The question here is at which pressure the lattice parameter a of CoCu5Sn2 (Pmm2) reaches 4.238 Å, within 0.003 Å. We answer it with r2SCAN calculations in the unnamed code. The available settings are limited to 0, 2.5, 5 and 10 GPa.

The first run, at 0 GPa, gives 4.273 Å. Our current value is too high, and pressure usually shortens the lattice parameters. The search therefore moves to 5 GPa, which gives 4.238 Å. This lies within the tolerance around the target of 4.238 Å, and the search stops after two runs.